A crystal is sought among 12 crystals that contain tin whose mean nearest-neighbour distance lies within 0.04 Å of 2.48 Å. The candidates are calculated in turn with PET-MAD-S 1.6, run in UPET.

The mean atomic mass of each candidate is known beforehand. The values are:

| candidate | structure | mean atomic mass (u) |
|---|---|---|
| La2SnS2N2 | P-6m2 | 69.81 |
| SiSnP2 | I-42d | 52.19 |
| SiGe2Sn | Pm | 73.01 |
| Li8GeSnO8 | Amm2 | 20.83 |
| Ge5Sn7 | Cm | 99.51 |
| AuPtGe7Sn | P1 | 101.92 |
| TiSnPb2O6 | Fm-3m | 67.70 |
| Si2Ge3Sn2C | R3m | 65.44 |
| Sn4Te3Se | Pm-3m | 117.08 |
| In3Au7Sn2Bi3 | P3m1 | 172.51 |
| Rh7Sn | Fm-3m | 104.89 |
| GeSn3O8 | Cmmm | 46.40 |

The choice is guided by a trend seen in earlier results for crystals that contain tin: where the mean atomic mass is higher, the mean nearest-neighbour distance is mostly larger.

For Sn4Te3Se, chosen first, the result is 3.15 Å. The value is too high. Moving to a lower mean atomic mass, we calculate GeSn3O8, whose mean atomic mass is 46.40 u, and obtain 1.97 Å. Linear estimate from the last two results: the target should lie at a mean atomic mass near 76.95 u. The closest remaining candidate is SiGe2Sn, with 73.01 u. Its result is 2.46 Å. Since this value is within the tolerance of the target, the crystal is the one sought, found after three runs.